Question: which share of Ge replaced by Si brings the volume per atom of Ge3Sn3N8 (Imm2) to 11.3 Å³, within 0.1 Å³? We use r2SCAN calculations in the unnamed plane-wave code to find out. Only the settings 0, 33.3, 66.7 and 100 % can be used for the runs.

At 100 %, the first run gives 10.7 Å³.

Our first run took an end setting. The value came out too low. So we can only move in one direction. We try 33.3 % and get 11.3 Å³. That meets the target of 11.3 Å³. No more runs are needed.